Finding the share of Zn replaced by Fe that gives ZnS (wurtzite) the wanted lattice parameter a

For ZnS (wurtzite), the lattice parameter a should come to 3.844 Å, within 0.001 Å, and the task is to find the share of Zn replaced by Fe that does this. Calculations are made with PBE in VASP. The setup allows runs at 0, 5.56, 12.5 and 25 %, with no settings in between or beyond these.

Starting at 0 %, the calculation gives 3.846 Å.

The value from the first run, taken at an end of the range, was too high. The settings left to try all lie on the same side of it. Of these, 12.5 % is next, with a result of 3.841 Å.

The straight line through the two latest points crosses the target at roughly 5.0 %. At 5.56 %, the nearest setting, the value is 3.844 Å.

With 3.844 Å at 5.56 %, the target of 3.844 Å is met. The search used three runs.